Screening crystals of space group I-42m by longitudinal speed of sound

Which of 9 crystals of space group I-42m has a longitudinal speed of sound of 3.191 km/s, within 0.050 km/s? The longitudinal speed of sound is calculated for one candidate at a time with PET-OMat-S in UPET.

The mean atomic mass is known for all candidates and is given below.

| candidate | mean atomic mass (u) |
|---|---|
| Zn2AlAgS4 | 49 |
| GaAgHg2Se4 | 112 |
| Mg2GaAgSe4 | 68 |
| ScZn2CuSe4 | 69 |
| NbCu3Se4 | 75 |
| Mg2AlCuTe4 | 81 |
| MgAg2SiSe4 | 73 |
| HfZnGa2N4 | 55 |
| Ga2CdSiAs4 | 72 |

Among crystals of space group I-42m, a higher mean atomic mass mostly goes with a lower longitudinal speed of sound, as earlier results show. We use this to choose among the candidates.

1. Starting with ScZn2CuSe4, we obtain 4.110 km/s.
2. The result is above the target. The next choice is a crystal with a higher mean atomic mass: Mg2AlCuTe4, at 81 u. It gives 3.818 km/s.
3. From the last two results, a straight line points to a mean atomic mass near 107 u. GaAgHg2Se4 is nearest among those left, with 112 u, and gives 3.161 km/s.

This result is within the tolerance, so this is the crystal being sought.